Locating the wanted effective hole mass among crystals that contain gallium

Goal: an effective hole mass of 3.508 mₑ, within 0.080 mₑ, among 16 crystals that contain gallium. One candidate per run, calculated with mBJ in VASP 6.6.1. Before these calculations, each structure was relaxed with PBEsol.

The table lists the band gap for each candidate, taken from earlier calculations.

| candidate | band gap (eV) |
|---|---|
| Sc4AlGaN6 (Cm) | 1.93 |
| Al2GaF9 (P4/mmm) | 8.91 |
| AlGa2InSb4 (Cm) | 0.59 |
| AlGaO3 (R3c) | 5.88 |
| AlGa2B3N6 (Cm) | 4.25 |
| Ga3As2P (P3m1) | 1.88 |
| ScGa3O6 (R3) | 5.42 |
| AlGaBN3 (P3m1) | 4.19 |
| GaAl3As4 (P-43m) | 1.88 |
| AlGa2P3 (I-4m2) | 2.42 |
| Sc4Al3GaN8 (Pm) | 1.65 |
| Al2GaSb2P (P3m1) | 0.80 |
| YScGaN3 (P3m1) | 1.73 |
| AlGa3AsP3 (R3m) | 2.24 |
| AlGa3SbAs3 (Pm) | 0.70 |
| Al2Ga2Bi2Se9 (Pbam) | 1.07 |

Earlier results for crystals that contain gallium indicate that those with a larger band gap mostly have a larger effective hole mass, and the search uses this.

1. First, GaAl3As4 is calculated. Its effective hole mass is 0.276 mₑ.
2. Too low. A candidate with a larger band gap is next, Al2GaF9 (8.91 eV), which gives 3.453 mₑ.

The search stops here, since this crystal matches 3.508 mₑ.